**Selecting from crystals with the Heusler structure by minimum optical phonon frequency**

This entry records a search among 10 crystals with the Heusler structure for one with a minimum optical phonon frequency of 138.86 cm⁻¹, within 4.00 cm⁻¹. Candidates are calculated one after another with AM05, using SIESTA. The candidates and their mean nearest-neighbour distance, taken from earlier calculations, are shown below.

```
candidate  mean nearest-neighbour distance (Å)
AlRu2W                                    2.63
LiGa2Pd                                   2.64
Al2CoNi                                   2.47
AlRu2Mo                                   2.62
YTlAu2                                    3.01
Al2NiAg                                   2.61
CsK2P                                     3.52
YInAu2                                    2.98
Al2NiRh                                   2.54
YCdAu2                                    2.96
```

The choice is guided by earlier results for crystals with the Heusler structure: in these, the minimum optical phonon frequency is mostly lower where the mean nearest-neighbour distance is larger.

AlRu2Mo is tried first and gives 171.80 cm⁻¹.

Since this lies above the target, the next candidate is YCdAu2, with a larger mean nearest-neighbour distance of 2.96 Å. It gives 80.72 cm⁻¹.

Drawing a straight line through the two latest results gives a mean nearest-neighbour distance of about 2.74 Å. LiGa2Pd, with 2.64 Å, is the nearest of those remaining and gives 136.44 cm⁻¹.

With this result the crystal sought has been found, and the search ends.